# Which pressure gives V3Si (Pm-3n) the required mean nearest-neighbour distance

We search for the pressure that brings the mean nearest-neighbour distance of V3Si (Pm-3n) to 2.3775 Å within 0.0020 Å, using PBE in VASP. The setup permits calculations at 0, 3, 6, 9 and 12 GPa and at no other settings.

The search begins at 6 GPa, which gives 2.3977 Å. The current result is too high, and pressure usually brings the atoms closer together. The search therefore tries 9 GPa next and obtains 2.3870 Å. A linear estimate from the last two results points to roughly 11.7 GPa, so the next run goes to 12 GPa, the closest available setting, and returns 2.3769 Å. The result lies within the tolerance, which ends the search after three runs.